Matching a required transverse speed of sound within a set of crystals that contain mercury

Here the search runs over 12 crystals that contain mercury. The aim is a transverse speed of sound of 1.434 km/s, within 0.030 km/s, and each candidate is calculated separately with Stillinger-Weber in LAMMPS 22 Jul 2025.

The table below lists the volume per atom of each candidate, as known from earlier calculations.

```json
[
  {"candidate": "ZnHg3TeSe2S (Pm)", "volume per atom (Å³)": 27.1},
  {"candidate": "ZnCd2Hg3Te6 (P1)", "volume per atom (Å³)": 32.8},
  {"candidate": "ZnHg2S3 (I-4m2)", "volume per atom (Å³)": 23.2},
  {"candidate": "Zn5HgTe6 (Cm)", "volume per atom (Å³)": 29.2},
  {"candidate": "Hg4Te2SeS (Pmm2)", "volume per atom (Å³)": 29.9},
  {"candidate": "Zn5HgTe3Se3 (P3m1)", "volume per atom (Å³)": 26.2},
  {"candidate": "Cd2Hg6Te6SeS (Pm)", "volume per atom (Å³)": 31.8},
  {"candidate": "Zn2CdHgTe2Se2 (Pc)", "volume per atom (Å³)": 28.1},
  {"candidate": "ZnHgS2 (P6_3mc)", "volume per atom (Å³)": 22.3},
  {"candidate": "ZnCdHg4Te3Se3 (Cm)", "volume per atom (Å³)": 29.8},
  {"candidate": "Hg3TeSeS (P3m1)", "volume per atom (Å³)": 28.7},
  {"candidate": "Cd3Hg3TeS5 (P3m1)", "volume per atom (Å³)": 26.3}
]
```

For crystals that contain mercury, previous results indicate that the volume per atom and the transverse speed of sound tend to move in opposite directions, those with a larger volume per atom mostly having a lower transverse speed of sound. We use this to pick candidates.

1. First we calculate ZnHgS2, which gives 2.140 km/s.
2. Too high. Following the rule of thumb, we choose Hg4Te2SeS, whose volume per atom of 29.9 Å³ is larger, and find 1.405 km/s.

This crystal is therefore the one we were looking for.